At which biaxial strain in the (0001) plane does the mean nearest-neighbour distance of Te (P3_121) reach 2.9478 Å, to within 0.0010 Å? Calculations with PBE+D3(BJ) in Quantum ESPRESSO answer the question. The available runs cover -3, -1.5, 0, +1.5 and +3 % and nothing in between.

The search opens at 0 %, where the result is 2.9382 Å.

The value is below the target. One point gives no direction, so we try -3 % next and get 2.9495 Å.

Since the target falls between the values at -3 % and 0 %, we try -1.5 %, which sits between them, and get 2.9446 Å.

None of the settings works. The target of 2.9478 Å lies between the values from -3 % and -1.5 %, adjacent settings that both fall outside the tolerance. Of these, -3 % is closer, with 2.9495 Å. Interpolating linearly, the target corresponds to about -2.5 %.